### Search over share of Pd replaced by Au for a wanted mean nearest-neighbour distance of Pd (fcc)

Which share of Pd replaced by Au gives Pd (fcc) a mean nearest-neighbour distance of 2.7934 Å within 0.0060 Å? Runs with PBEsol in SIESTA answer this. Calculations can be run at 0, 25, 50, 75 and 100 % and at no other settings.

At 75 %: 2.8517 Å.

Too high. One run does not show which way to go, so a second run at 50 %: 2.8074 Å.

Moving further the same way, to 25 %, gives 2.7764 Å.

No setting meets the target of 2.7934 Å. The neighbouring settings 25 % and 50 % bracket it, but neither is within tolerance. Closest is 50 % with 2.8074 Å. A linear interpolation reaches the target at about 39 %.

The runs described above, in order:

| share replaced (%) | mean nearest-neighbour distance (Å) |
|---|---|
| 75 | 2.8517 |
| 50 | 2.8074 |
| 25 | 2.7764 |